# Which biaxial strain in the (110) plane gives Ba2HfTiO6 (P4/mmm) the wanted density

I search for the biaxial strain in the (110) plane at which the density of Ba2HfTiO6 (P4/mmm) comes to 7.595 g/cm³, accepting a deviation of 0.020 g/cm³. Each run is a PBEsol calculation in VASP. For the calculations, I am limited to -3.6, -2.4, -1.2 and 0 %.

The first run, at 0 %, gives 7.352 g/cm³. The result is too low. I know that stretching a crystal usually lowers its density, so the next setting is −1.2 %. It gives 7.475 g/cm³. I draw a straight line through the last two results. It meets the target near −2.4 %, so I run at −2.4 %, the closest setting, and get 7.599 g/cm³. That is close enough to the target of 7.595 g/cm³, and I stop.